Which of the crystals that contain germanium meets a target band gap on the k-point mesh

The task is to find which of 11 crystals that contain germanium has a band gap on the k-point mesh of 2.21 eV, to within 0.09 eV. Calculations with PBE+U in VASP 6.6.1 give the band gap on the k-point mesh of one candidate at a time. Zero stands for any gap under 0.1 eV.

The following table reports the volume per atom of each candidate as known from earlier calculations.

```
candidate   structure  volume per atom (Å³)
Gd3Fe4Ge4        Immm                 17.88
LiMnGe2O6        C222                 15.21
EuNiPt2Ge2   P6_3/mmc                 18.72
FeCuGe2O6        C222                 16.49
Fe2GeO5        Cmc2_1                 11.20
EuGa3Ru6Ge      P-6m2                 16.29
MnCo3Ge2O8       Imma                 11.06
Gd2Ge2O7        Fd-3m                 11.80
Gd2AlGe2         C2/c                 22.04
Gd3RhSiGe        Pnma                 23.70
VGe2O4       P4_2/mbc                 14.04
```

Earlier results indicate that, within crystals that contain germanium, the band gap on the k-point mesh is mostly smaller where the volume per atom is larger. This trend guides the selection. We begin with EuNiPt2Ge2 and obtain 0.00 eV. Too low, so we pick a crystal with a smaller volume per atom. The choice is Fe2GeO5, at 11.20 Å³, which gives 2.17 eV. This matches the target of 2.21 eV, and the search stops after two runs.